The question is which of 10 elemental crystals has a bulk modulus of 442.70 GPa, to within 10.00 GPa. We answer it with MEAM calculations in LAMMPS, one candidate at a time. The table below lists the volume per atom of each candidate from earlier calculations.

```
candidate     volume per atom (Å³)
Pd (fcc)                     14.71
Li (R-3m)                    21.25
Mg (R-3m)                    23.18
Pt (hcp)                     15.05
Mg (fcc)                     23.20
Cu (fcc)                     11.79
C (P6_3/mmc)                  5.63
Si (diamond)                 19.98
Ni (hcp)                     10.94
Ni (fcc)                     10.92
```

In earlier results for elemental crystals, the bulk modulus is mostly lower where the volume per atom is larger. This guides which candidate we examine next.

The search begins with Mg (R-3m), which yields 36.94 GPa. Since the result is too low, the next candidate has a smaller volume per atom. For C (5.63 Å³), we obtain 443.92 GPa. This crystal is the one sought, and the search ends.